# Solving for the pressure at which BaTiO3 (R3m) reaches a target lattice parameter c

We seek the pressure at which BaTiO3 (R3m) has a lattice parameter c of 7.061 Å, within 0.020 Å. The calculations use CHGNet 0.3.0 in the chgnet package. We can run the calculation at 0, 3, 6 and 12 GPa, and at no other setting.

We start at 6 GPa. The result is 6.961 Å. The value so far is too low. We know that pressure usually shortens the lattice parameters. The next setting is therefore 3 GPa. It gives 7.013 Å. Draw a straight line through the last two points. It meets the target near 0.2 GPa. At 0 GPa, the closest setting, we get 7.098 Å. The target 7.061 Å lies between the results for 0 GPa and 3 GPa. No setting exists between these two. Neither result is within the tolerance. The best available is 0 GPa, giving 7.098 Å. A line through both results meets the target at roughly 1.3 GPa.